For CoCu (WC type), the biaxial strain in the (10-10) plane giving a density of 8.77 g/cm³ within 0.02 g/cm³ is located with PBE calculations in VASP. Only -1.6, -0.8, 0, +0.8 and +1.6 % are supported as settings for new runs.

Starting at 0 %, the result is 8.86 g/cm³. It is known that stretching a crystal usually lowers its density. With the current value too high, +0.8 % was therefore chosen next, and 8.77 g/cm³ was obtained. The target is met at +0.8 % with 8.77 g/cm³. In all, two runs were made.